### Determination of the thickness of a film with (11-20) faces at which TiB2 (P6/mmm) attains a specified mean nearest-neighbour distance

Calculations with PBEsol in the unnamed plane-wave code are used to establish the thickness of a film with (11-20) faces that gives TiB2 (P6/mmm) a mean nearest-neighbour distance of 1.9286 Å, to within 0.0008 Å. Only the settings 6, 7.5, 9.1 and 10.6 Å can be used for runs.

At 7.5 Å, a value of 1.9204 Å is obtained.

Too low a value is obtained, and with one run alone the direction cannot be judged. A second run at 10.6 Å gives 1.9287 Å. Agreement with the target within the tolerance is reached, and the search is closed, two runs having been made.